We look for the share of Sb replaced by As that brings the mean nearest-neighbour distance of Al3GaIn2Sb6 (Cm) to 2.6954 Å within 0.0100 Å, calculating with r2SCAN in VASP. Calculations are available only at the following settings: 0, 16.7, 66.7, 83.3 and 100 %.

Starting at 83.3 %, the result is 2.5006 Å.

Since the result is too low and the direction of change is not yet known, a second setting, 66.7 %, is tested. It gives 2.5187 Å.

The value moved toward the target but did not reach it. Going further, to 16.7 %, gives 2.6300 Å.

The change was in the right sense but too small. A run further along, at 0 %, returns 2.6913 Å.

This value satisfies the tolerance, so the protocol stops at this point.

The following table gathers the runs described so far, listed in the sequence in which they were performed.

| share replaced (%) | mean nearest-neighbour distance (Å) |
|---|---|
| 83.3 | 2.5006 |
| 66.7 | 2.5187 |
| 16.7 | 2.6300 |
| 0 | 2.6913 |